At which biaxial strain in the (001) plane does the minimum direct gap of MgGa2Se2S2 (C2) reach 3.187 eV, within 0.005 eV? Calculations with HSE06@PBE in GPAW answer this. Relaxation of the structures was done earlier, using PBEsol. Runs can only be done at 0, +0.75, +1.5 and +2.25 %.

The search starts at 0 %. The result is 3.238 eV.

The result of the first run, taken at an end of the available settings, is too high. This leaves the settings on one side only. With +1.5 %, the calculation gives 3.189 eV. That meets the target within the tolerance, so the search finishes with two runs.